At which pressure does CsRbSn2Cl6 (P4/mmm) attain a change in volume per atom of -4.641 %, within 0.600 %? The question was addressed by a series of PBEsol calculations in VASP. Calculations are available only at 1, 2, 3 and 4 GPa.

At 4 GPa, the first calculation yielded -11.256 %.

A value that was too low was obtained with the first run, which used an extreme setting. Settings on one side only are left to be tried. 2 GPa was run next and yielded -6.484 %.

A straight line through the last two runs reaches the target at about 1.2 GPa. The nearest available setting, 1 GPa, gave -3.541 %.

No setting meets the target. The target of -4.641 % lies between the results for the neighbouring settings 1 GPa and 2 GPa, but neither is within the tolerance. The closest result, -3.541 %, was obtained with 1 GPa. Linear interpolation between the two results reaches the target at about 1.4 GPa.